## Searching carbon interstitials in crystals that contain nitrogen for a wanted defect formation energy

The task is to find, among 11 carbon interstitials in crystals that contain nitrogen, a crystal with a defect formation energy of -1.315 eV give or take 0.030 eV. We work through the candidates one by one, using PBE in VASP 6.6.1.

The table below gives the maximum shift of a host atom for each candidate, taken from earlier calculations.

| candidate | crystal structure | defect | max. shift of a host atom (Å) |
|---|---|---|---|
| HfWN2 | P-6m2 | C interstitial, cell of 37 atoms | 0.8 |
| Zr4HfCN4 | Cm | C interstitial, cell of 31 atoms | 1.4 |
| ZrHf2C2N | P3m1 | C interstitial, +2.4% biaxial strain in the (0001) plane, cell of 25 atoms | 0.6 |
| Hf3TiN4 | I4/mmm | C interstitial, cell of 33 atoms | 0.9 |
| MoN | P6_3/mmc | C interstitial, −1% biaxial strain in the (0001) plane, cell of 33 atoms | 0.8 |
| Zr3HfN4 | I4/mmm | C interstitial, cell of 33 atoms | 1.4 |
| Zr2HfTiN4 | R3m | C interstitial, cell of 33 atoms | 1.4 |
| HfMoN2 | P-6m2 | C interstitial, cell of 37 atoms | 0.8 |
| Hf3N2 | R-3m | C interstitial, cell of 36 atoms | 0.1 |
| InN | rock salt | C interstitial, cell of 33 atoms | 0.6 |
| TaW3N4 | Amm2 | C interstitial, cell of 25 atoms | 0.7 |

Earlier results for carbon interstitials in crystals that contain nitrogen show that those with a larger maximum shift of a host atom mostly have a higher defect formation energy as well. We use this to guide the choice among the candidates.

1. The first candidate is the C interstitial in Hf3TiN4, and its defect formation energy comes out at 4.213 eV.
2. We are too high, which points to a crystal with a smaller maximum shift of a host atom. With 0.6 Å, the C interstitial in ZrHf2C2N fits, and it gives 4.054 eV.
3. Too high. The next candidate should have a smaller maximum shift of a host atom, so we pick the C interstitial in Hf3N2, with 0.1 Å, and get -1.321 eV.

This crystal matches the target of -1.315 eV, so the search ends after three runs.